Our aim was to locate the pressure at which ScGaN2 (P3m1) has a lattice parameter c of 5.21 Å, allowing a deviation of 0.01 Å, and we did this through a series of PET-MAD-S 1.6 calculations in UPET 0.3.1. The calculations could only be carried out at 0, 1.5, 3 and 6 GPa, so the answer has to be read from these settings.

We began at 0 GPa and obtained 5.25 Å. Since pressure usually shortens the lattice parameters, and the value found so far was too high, the search shifted to 3 GPa, where the result was 5.21 Å. Since this is within the tolerance, the search was complete.